This search concerns NaTaN2 (R-3m): which pressure gives a lattice parameter c of 16.7843 Å, within 0.0300 Å? Each run is a PBEsol calculation in CP2K 2026.2. Only the settings 0, 2.5, 5, 7.5 and 10 GPa are available, so the search is limited to these values.

First setting: 7.5 GPa. Result: 16.4757 Å. The value so far is too low. Since pressure usually shortens the lattice parameters, we move to 5 GPa, which gives 16.6211 Å. Following a straight line through the two latest results, the target should lie near 2.2 GPa. The run at 2.5 GPa, the nearest setting, gives 16.7794 Å. The value lies within the tolerance of the target, so no further runs are needed.